# Finding the biaxial strain in its plane that gives WMoSe4 (single layer) a target electron affinity

We look for the biaxial strain in its plane at which WMoSe4 (single layer) has an electron affinity of 3.82 eV, within 0.02 eV, and run HSE06 calculations in VASP to find it. All structures use geometries that PBE relaxed beforehand. For this question, the data set offers runs at -2, -1, 0, +1 and +2 % and nowhere else.

A first run at +2 % returns 3.99 eV.

A value that is too high at the outermost setting leaves only one direction open. The search therefore tries 0 % next and obtains 3.68 eV.

A straight line through the last two runs reaches the target at about +0.9 %. The nearest available setting is +1 %, which gives 3.83 eV.

The target, 3.82 eV, is reached within the tolerance, and the search stops.